**Identification of a crystal with a prescribed elastic constant C12 among crystals of space group P3m1**

Calculations with PBE+D3(BJ) in VASP are performed on one candidate at a time to find which of 11 crystals of space group P3m1 has an elastic constant C12 of 32 GPa, within 3 GPa. For each candidate, the volume per atom obtained in earlier calculations is given in the table below.

| candidate | volume per atom (Å³) |
|---|---|
| YAlO3 | 12.04 |
| TiPI | 22.86 |
| HfPI | 26.06 |
| Zn2BrN | 17.74 |
| TiSnS4 | 20.65 |
| Ga3InSeS3 | 23.39 |
| ScGaO3 | 11.86 |
| ZrPI | 26.31 |
| ZnSnS3 | 22.21 |
| Ga4Te3S | 27.78 |
| AlGaSeS | 22.95 |

For crystals of space group P3m1, it is known from earlier results that the elastic constant C12 is mostly lower where the volume per atom is larger. This relation served as a guide in the search.

1. For HfPI, the first crystal calculated, the elastic constant C12 comes out as 22 GPa.
2. The value is too low, and Ga3InSeS3, having a smaller volume per atom of 23.39 Å³, is therefore examined. It gives 26 GPa.
3. A straight line through the last two results places the target at a volume per atom of about 19.39 Å³. Of the remaining candidates, TiSnS4 comes nearest (20.65 Å³) and gives 32 GPa.

This crystal is therefore the one that was sought, and the search was concluded after three runs.